## Which of the crystals of space group P1 that contain antimony has the wanted bulk modulus

This search looks among 11 crystals of space group P1 that contain antimony for one with a bulk modulus of 49 GPa, within 2 GPa. Candidates are calculated one by one with PET-OMAD-S in UPET. Earlier calculations report the mean nearest-neighbour distance for all candidates. The values are collected in the following table.

| candidate | mean nearest-neighbour distance (Å) |
|---|---|
| AlIn4SbAs3P | 2.53 |
| Zn2SnPbSb2As2 | 2.56 |
| Cs8Mg4Sb3AsI4 | 3.15 |
| Cs8Mg4SbAs3I4 | 3.08 |
| AlGa2In3Sb6 | 2.69 |
| AlIn4SbAsP3 | 2.50 |
| Al3Ga2InSb6 | 2.66 |
| Ga7Sb3As3P | 2.46 |
| AlGaInSb3 | 2.68 |
| Ga7Sb3As2P2 | 2.44 |
| Ga4In2SbAs3P2 | 2.43 |

For crystals of space group P1 that contain antimony, earlier results link the mean nearest-neighbour distance and the bulk modulus. A larger mean nearest-neighbour distance mostly means a lower bulk modulus. The choice of candidates follows this rule.

First, Cs8Mg4Sb3AsI4 is calculated. The result is 12 GPa. This is too low, so the next candidate has a smaller mean nearest-neighbour distance: Al3Ga2InSb6, with 2.66 Å. It gives 49 GPa. This crystal meets the target. The search took two runs.